## Shear strain between [010] and [100] required for a given band gap in AlGa2In3P6 (Pm)

The search determines the shear strain between [010] and [100] at which the band gap of AlGa2In3P6 (Pm) reaches 1.764 eV to within 0.010 eV, using HSE06@PBE calculations in GPAW. The calculations use structures relaxed earlier with r2SCAN. The runs are restricted to 0, +2.25, +4.5 and +6.75 %.

At 0 % the result is 1.897 eV.

A value above the target at the outermost setting leaves settings on one side only. The next, +4.5 %, yields 1.768 eV.

The target of 1.764 eV is thus met within the tolerance.